The goal is a mean nearest-neighbour distance of 2.824 Å for CaHgAs (P-62m), within 0.004 Å. We vary the share of As replaced by P and calculate each setting with PET-OMAD-S in UPET 0.3.1. The workflow accepts only 0, 33.3, 66.7 and 100 % as settings, so the answer has to come from this list.

Starting at 0 %, we obtain 2.905 Å. Our first run sits at an extreme setting, and its value comes out too high. Only settings on one side remain, so we try 66.7 % next, which gives 2.847 Å. A straight line through the last two runs reaches the target at about 93 %. The nearest available setting is 100 %, which gives 2.825 Å. The result falls within the tolerance, and we stop after three runs.